The target was a mean nearest-neighbour distance of 2.7620 Å, within 0.0300 Å, and the candidates were 12 crystals of space group P-4m2. I calculated them one at a time with MS2 in VASP.

I already had the mean atomic mass for all candidates:

```
candidate,mean atomic mass (u)
ZrHfO4,55.62
InBP2,46.89
CdPbSe2,119.39
CdZnS2,60.48
GaAlSb2,85.06
ZnCdSe2,83.93
AlInAs2,72.91
Hf3NbO8,63.03
LaNbO4,49.30
SiSn3,96.05
HgPbSe2,141.43
Ga2SbP,73.05
```

Earlier results for crystals of space group P-4m2 showed that those with a higher mean atomic mass mostly had a larger mean nearest-neighbour distance, so I used that to guide the choice.

I started with SiSn3, which gave 2.6794 Å. The result fell short, so the next pick was CdPbSe2, which has a higher mean atomic mass (119.39 u). That gave 2.7418 Å. Since that was close enough to 2.7620 Å, this crystal was the one sought.